**Finding the thickness of a film with (11-20) faces at which W2CO (P3m1) reaches a target surface energy**

The surface energy of W2CO (P3m1) is to be brought to 1.0 J/m², within 0.1 J/m², by choosing the thickness of a film with (11-20) faces. The calculations use the unnamed code with PBEsol. Calculations can be done at 4.4, 5.9, 7.3 and 8.8 Å and at no other setting.

The search begins at 8.8 Å, with a result of 0.6 J/m². A value that is too low at the outermost setting leaves a single direction open. The search therefore continues with 5.9 Å and obtains 1.3 J/m². The target is bracketed by the runs at 5.9 Å and 8.8 Å. A run at 7.3 Å, in between, gives 1.0 J/m². This is within the tolerance, and the search ends.